Ionisation energy across sheets that contain lead: searching for a target value

The question is which of 10 sheets that contain lead has an ionisation energy of 10.83 eV, within 0.10 eV. The ionisation energy is calculated with LDA in Quantum ESPRESSO, one candidate at a time.

From earlier calculations we already know the band gap of each candidate:

```
candidate  band gap (eV)
MgPb2O3              2.7
PbIF                 2.2
PbI2                 2.4
PbTe                 1.1
Pb2TeSe              0.7
PbO                  2.7
TaVPbS6              0.5
TiPbBr6              1.4
PbF4                 2.9
PbBrF                2.9
```

A rule of thumb from earlier work on sheets that contain lead: where the band gap is larger, the ionisation energy is mostly higher. This guides the choice here.

1. The calculation for MgPb2O3, the first candidate, gives 4.86 eV.
2. Too low. A larger band gap should help, so PbF4 is next, with a band gap of 2.9 eV, and it gives 10.84 eV.

So this crystal is the one, found after two runs.